# Locating the pressure at which Ti4CrN5 (R-3m) reaches a target density

Using VASP with PBE, we locate the pressure at which Ti4CrN5 (R-3m) reaches a density of 5.699 g/cm³ to within 0.020 g/cm³. The available settings are limited to 0, 3, 6 and 12 GPa.

A first run at 0 GPa gives a value of 5.522 g/cm³. So far the result is too low. From physics, pressure raises the density. This points to 6 GPa, and the run gives 5.641 g/cm³. The last step went the right way but not far enough, so we continue to 12 GPa. This gives 5.753 g/cm³. Between 6 GPa and 12 GPa, two adjacent settings, the result passes the target of 5.699 g/cm³, but neither run lands within the tolerance. We report 12 GPa as the closest, with 5.753 g/cm³. Linear interpolation places the target at about 9.1 GPa.